This memo tracks a search: for BaSrZr2O6 (P4/mmm), what biaxial strain in the (001) plane brings the mean nearest-neighbour distance to 2.2429 Å within 0.0010 Å? Each run uses PET-MAD-S 1.6 in UPET. We can run the calculations at -1.5, -0.75, 0, +0.75 and +1.5 % and at no other settings.

Starting point: 0 %, which gives 2.2492 Å. So far the result is too high. We know that stretching a crystal usually moves its atoms apart, so that points to −1.5 % as the next setting. It gives 2.2335 Å. A linear estimate from the last two points puts the target near −0.60 %, so we run the closest setting, −0.75 %, and get 2.2427 Å. The search ends here, since this is within the tolerance. Total: three runs.